Question: which of 11 crystals that contain zirconium has a bulk modulus of 134.3 GPa, within 7.0 GPa? The bulk modulus is calculated with PET-OMat-S in UPET, one candidate at a time.

Earlier calculations give the formation energy of each candidate:

| candidate | formation energy (eV/atom) |
|---|---|
| ZrWSn2Se4S4 (C2/m) | -0.6152 |
| ZrHf2TaN4 (Cmmm) | -1.5972 |
| ZrTi2VSi6Ge2 (C222) | -0.4586 |
| ZrTaNb4N6 (C2/m) | -1.1045 |
| Zr2HfW3N6 (P-6) | -1.0656 |
| ZrTi2CrC4 (C2/m) | -0.5414 |
| ZrHfRuN3 (P3m1) | -1.0974 |
| Zr5CN4 (R-3m) | -1.6568 |
| Zr3Hf2Ga (P-6m2) | -0.1089 |
| ZrNb2 (cubic Laves) | 0.0416 |
| Zr4Si7Ge (C2) | -0.5510 |

For crystals that contain zirconium, earlier results indicate that the bulk modulus is mostly lower where the formation energy is higher. The search uses this to decide which candidate to try.

The search starts with ZrHfRuN3. The result is 255.3 GPa.

This is too high. The next candidate is ZrTi2VSi6Ge2, whose formation energy is higher, at -0.4586 eV/atom. It gives 135.0 GPa.

This is the one that was looked for, with the target of 134.3 GPa met.